Runs with PBE+D3(BJ) in CP2K 2026.2 determine at which pressure the mean nearest-neighbour distance of AlInAs2 (R3m) comes to 2.466 Å, within 0.004 Å. Calculations can be run at 0, 2, 4 and 8 GPa only.

A first run at 2 GPa yields 2.478 Å.

So far the result is too high, and because pressure usually brings the atoms closer together, the search moves to 4 GPa: 2.456 Å.

No available setting gives 2.466 Å within the tolerance. It falls between the results for 2 GPa and 4 GPa, and the closer of these is 4 GPa, with 2.456 Å. Linear interpolation suggests about 3.1 GPa.